Among 13 films with (11-20) faces, which one has a surface energy of 0.217 J/m², within 0.040 J/m²? Calculations with PET-MAD-S 1.6 in UPET 0.3.1 check one candidate at a time. Each candidate has a known mean nearest-neighbour distance from earlier calculations. See the table.

| candidate | crystal structure | film | mean nearest-neighbour distance (Å) |
|---|---|---|---|
| GaInSb2(11-20) | R3m | 9.1 Å | 2.690 |
| SnPbTeSe(11-20) | R3m | 8.8 Å | 2.858 |
| InP(11-20) | wurtzite | 14.7 Å | 2.531 |
| MgZn2Te3(11-20) | P3m1 | 4.4 Å | 2.599 |
| CsNaCl2(11-20) | R-3m | 8.9 Å | 2.866 |
| ZnCdPF(11-20) | P-6m2 | 6.1 Å | 2.292 |
| Zn4TeSe2S(11-20) | P3m1 | 6.1 Å | 2.380 |
| AlGaSbAs(11-20) | P3m1 | 8.5 Å | 2.489 |
| TaMoC2(11-20) | P-6m2 | 5.9 Å | 2.086 |
| LiCuBrCl(11-20) | P3m1 | 3.9 Å | 2.288 |
| Si9C(11-20) | R3m | 7.4 Å | 2.175 |
| ZnCdHgS3(11-20) | P3m1 | 8.2 Å | 2.386 |
| AlGa2P3(11-20) | P3m1 | 5.8 Å | 2.331 |

Earlier results for films with (11-20) faces help here. In these, the surface energy is mostly lower when the mean nearest-neighbour distance is larger.

Start with MgZn2Te3(11-20). The result is 0.292 J/m².

This is too high, so we need a larger mean nearest-neighbour distance. SnPbTeSe(11-20) has 2.858 Å. Its result is 0.229 J/m².

So this is the crystal we wanted. It meets 0.217 J/m².